### A worked example: the density of Al3Ni2Cu3 (C2/m) as a function of the biaxial strain in the (010) plane

Using PBEsol in GPAW, we will search for the biaxial strain in the (010) plane at which the density of Al3Ni2Cu3 (C2/m) comes to 6.689 g/cm³, allowing a deviation of 0.020 g/cm³. In this tutorial, the only settings we can run are -1.5, 0, +1.5 and +3 %.

To begin, a run at +3 % yields 6.362 g/cm³.

So far the value is too low. Since stretching a crystal usually lowers its density, the next setting should lie on the side this points to, so we try 0 %. It gives 6.576 g/cm³.

Next, we draw a straight line through the last two points. It meets the target near -1.6 %, so we run at -1.5 %, the closest setting, and get 6.701 g/cm³.

This result is close enough to the target of 6.689 g/cm³, and the search stops here after three runs.